For GeSn (Pmma), the volume per atom depends on the share of Sn replaced by Si. The search seeks a volume per atom of 23.8 Å³, within 0.3 Å³. The calculations use CP2K 2026.2 with LDA. Calculations are available only at 0, 25, 50, 75 and 100 %.

The first run, at 25 %, gives 25.4 Å³. The result is too high. A second run at 75 % shows the direction. It gives 22.1 Å³. The last two runs define a straight line. It meets the target at about 49 %. The next run is at 50 %, the nearest setting. The result is 23.8 Å³. The result lies within the tolerance. No further runs were needed.